Finding the biaxial strain in its plane that gives LaTe3 (single layer) a target mean nearest-neighbour distance

The search looks for the biaxial strain in its plane that brings the mean nearest-neighbour distance of LaTe3 (single layer) to 3.222 Å within 0.003 Å, using PET-MAD-S 1.6 calculations in UPET. Calculations can be run at -1, -0.5, 0, +0.5 and +1 % and at no other settings.

A first run at 0 % yields 3.209 Å. It is known that stretching a crystal usually moves its atoms apart. As the value so far is too low, +0.5 % is chosen next and yields 3.223 Å. The tolerance is met, which completes the search after two runs.